## Matching a target Debye temperature within crystals of space group Pm-3m

Calculations with rev-vdW-DF2 in CP2K 2026.2 are used, one candidate at a time, to find which of 9 crystals of space group Pm-3m reaches a Debye temperature of 178.8 K, allowing 10.0 K.

The candidates are listed below together with their known mean atomic mass.

| candidate | mean atomic mass (u) |
|---|---|
| Pb4Te3S | 155 |
| Ta3InC | 134 |
| Sc3GaGe | 55 |
| Sc3InC | 52 |
| Sc3GaSi | 47 |
| Ti3InC | 54 |
| Na4HF3 | 19 |
| Sc3GaC | 43 |
| Pb4TeS3 | 132 |

Earlier results for crystals of space group Pm-3m point to a tendency for the Debye temperature to be lower when the mean atomic mass is higher, and the search makes use of this. The first candidate is Sc3GaGe, with a calculated Debye temperature of 351.1 K. As the result is too high, the search moves to a higher mean atomic mass and takes Pb4TeS3 (132 u), which comes out at 206.4 K. Following a straight line through the last two results, the target should lie at a mean atomic mass of about 147 u. The nearest candidate still available is Pb4Te3S, with 155 u, and it gives 185.1 K. The result lies within the allowed deviation from the target, and this crystal ends the search.